To find which of 13 crystals that contain sulfur has a band gap of 1.4 eV within 0.1 eV, candidates are calculated one at a time with r2SCAN in the unnamed plane-wave code.

The table below lists the mean nearest-neighbour distance of every candidate, taken from earlier calculations.

| candidate | mean nearest-neighbour distance (Å) |
|---|---|
| NaCuH2S2 (C2) | 1.73 |
| La4Se3S (Pm-3m) | 3.03 |
| ZnHg2S3 (Imm2) | 2.41 |
| Ba2HfS4 (I4/mmm) | 2.68 |
| AlCuSeS (I2_12_12_1) | 2.31 |
| Ca2Mg4TeS5 (C2/m) | 2.68 |
| Ga2CuAgTe2S2 (C2) | 2.43 |
| ZnGeS3 (R-3) | 2.29 |
| Zr3HfS8 (Pmmm) | 2.70 |
| ZnCu2SiSeS3 (Cm) | 2.23 |
| LuS2 (P4/nmm) | 2.75 |
| LiAgS (P4_2/mmc) | 2.60 |
| Li2AlInSeS3 (P1) | 2.35 |

Earlier results for crystals that contain sulfur show that those with a larger mean nearest-neighbour distance mostly have a smaller band gap. This guides the choice of the next candidate.

First, NaCuH2S2 is calculated. Its band gap is 2.7 eV. Too high, so ZnCu2SiSeS3 is tried next, with a larger mean nearest-neighbour distance of 2.23 Å. Its result is 1.4 eV. This crystal is the one that was looked for, so the search ends after two runs.